We looked for a crystal with a minimum direct gap of 2.507 eV, within 0.100 eV, among 8 films with (100) faces that contain nitrogen. Each candidate was calculated in turn with LDA in CP2K 2026.2. Values of the mean nearest-neighbour distance, known for each candidate from earlier work, are given in the table below.

| candidate | crystal structure | film | mean nearest-neighbour distance (Å) |
|---|---|---|---|
| Ca2ZnN2(100) | I4/mmm | 3.6 Å | 1.9587 |
| RbPC2N2(100) | – | 9 Å, P at the surface | 1.5511 |
| Sc2AlN3(100) | C2/m | 13.8 Å | 2.0580 |
| RbAsC2N2(100) | – | 9 Å, As at the surface | 1.5692 |
| RbC2N3(100) | – | 9 Å, N at the surface | 1.4768 |
| AlGaInN3(100) | P2_1 | 9.8 Å | 1.8919 |
| GaIn2N3(100) | Cmc2_1 | 5.2 Å | 1.9927 |
| B3AsN2(100) | Imm2 | 4.3 Å | 1.5921 |

Earlier results for films with (100) faces that contain nitrogen had shown that those with a larger mean nearest-neighbour distance mostly had a smaller minimum direct gap, and this guided the choice. The first candidate was RbC2N3(100), whose minimum direct gap came out at 4.340 eV. The result exceeded the target, and a candidate with a larger mean nearest-neighbour distance was chosen, B3AsN2(100) at 1.5921 Å. This gave 0.521 eV. A linear estimate from the last two results placed the target near a mean nearest-neighbour distance of 1.5321 Å. The closest remaining candidate was RbPC2N2(100), with 1.5511 Å, which gave 2.936 eV. A straight line through the last two results put the target at a mean nearest-neighbour distance of about 1.5584 Å. Of the candidates left, RbAsC2N2(100) came nearest, at 1.5692 Å, and it gave 2.491 eV. This crystal was therefore the one sought, and the search ended after four runs.